Calculations with PBEsol, run in GPAW 26.7.0, were set up to find the strain along [001] under uniaxial stress at which the transverse strain of CsSnI3 (cubic perovskite) reached 0.074 %, give or take 0.006 %. Only a fixed set of settings was available for the simulations: -1.6, -0.8, +0.8 and +1.6 %.

The first run, at +1.6 %, gave −0.150 %.
With the current value too low, the search drew on a basic fact: a crystal that is stretched in one direction usually shrinks across it. Following it, the next run was made at −0.8 % and gave 0.077 %.
The value was within the tolerance of the target, which ended the search after two runs.